At which share of N replaced by C does the lattice parameter a of Ta3NbN4O4 (Cm) reach 13.211 Å, within 0.010 Å? Calculations with PBE in VASP are used to answer this question. Within this study, a crystal can be computed at 0, 8.33, 12.5 and 25 % only.

The search begins at 0 %, where the result is 13.153 Å. Since the first run already used an extreme setting and its result came out too low, there was no choice about the direction of the next step. That step was 8.33 %, with a result of 13.215 Å. The value is acceptably close to 13.211 Å, and no further runs are required. Between the runs, the value should pass through exactly 13.211 Å at approximately 7.79 %.